This entry looks for the biaxial strain in the (0001) plane at which Li6BiSb (R-3m) has a density of 4.15 g/cm³, within 0.01 g/cm³. The runs use PBE in CP2K 2026.2. Only -0.5, 0, +0.5 and +1 % can be used as settings.

The search starts at 0 %. The result there is 4.19 g/cm³. The last result was too high. The choice of the next setting follows from the fact that stretching a crystal usually lowers its density. That setting is +1 %. It yields 4.11 g/cm³. The next setting comes from a straight line through the last two runs, which gives about +0.50 %. The nearest available choice is +0.5 %. The run there gives 4.15 g/cm³. The search ends here, after three runs. The result is within the tolerance.